The question is which of 11 crystals of three elements reaches a transverse speed of sound of 2.86 km/s, within 0.10 km/s. I compute the candidates one by one with PBEsol in the unnamed code.

I list below the mean nearest-neighbour distance of each candidate, as known from earlier calculations.

```
candidate  structure  mean nearest-neighbour distance (Å)
ZrCoGe2       P4/nmm                                2.535
Zr3HfSi8          Cm                                2.560
Co2NiTe4      spinel                                2.447
Al6CuW        P4/mmm                                2.711
Ti3TaC4        Pm-3m                                2.168
In3AsP2         Imm2                                2.558
NbVC2         P4/mmm                                2.148
HfSiS4      I4_1/amd                                2.205
SrMgO2        P4/mmm                                2.389
VNi4Mo          Pmmn                                2.501
TiWN          I4_1md                                2.067
```

For crystals of three elements, a larger mean nearest-neighbour distance has mostly gone with a lower transverse speed of sound in earlier results, and this guided my choice. My first calculation is for NbVC2 and gives 5.58 km/s. Too high, so next comes Zr3HfSi8 with a larger mean nearest-neighbour distance of 2.560 Å, giving 4.21 km/s. Since the value is above the target, I choose Al6CuW, whose mean nearest-neighbour distance is larger at 2.711 Å. Its result is 2.20 km/s. The search ends here with no match. Judging by what I have computed and by the rule I followed, the mean nearest-neighbour distance should lie between 2.560 Å and 2.711 Å. Among the candidates I have not yet tried, none lies there. Of all the crystals I did compute, Al6CuW came closest, with 2.20 km/s.